Suppose we need Pd (fcc) with a mean nearest-neighbour distance of 2.7280 Å, within 0.0020 Å. Which pressure achieves this? Calculations with PBEsol in Quantum ESPRESSO will tell. Calculations are available only at the following settings: 0, 2, 4, 6 and 8 GPa.

At 0 GPa, the first result is 2.7450 Å.

Recall that pressure usually brings the atoms closer together. The value so far being too high, the next run takes 2 GPa, and the result is 2.7363 Å.

A straight line through the last two runs reaches the target at about 3.9 GPa. The nearest available setting is 4 GPa, which gives 2.7281 Å.

We have reached the target of 2.7280 Å within the tolerance, so we stop.